Setting biaxial strain in the (110) plane to obtain a target maximum zone-centre phonon frequency without LO shift for RhRu3 (Cu3Au type)

This search looked for the biaxial strain in the (110) plane that brought the maximum zone-centre phonon frequency without LO shift of RhRu3 (Cu3Au type) to 172.49 cm⁻¹, with a tolerance of 1.00 cm⁻¹, using PET-MAD-S 1.6 in UPET 0.3.1. The workflow allowed runs at 0, +1, +2 and +3 % and at no other settings.

At +3 %, the first run gave 199.40 cm⁻¹. A value that was too high came from the first run, which had used the setting at the end of the range. The search therefore continued with +1 % on the only side left, and this run gave 179.72 cm⁻¹.

From the last two runs, a linear estimate placed the target near +0.3 %. The nearest available setting, 0 %, gave 173.13 cm⁻¹. This met the tolerance, and no further runs were needed. In total, three runs were made.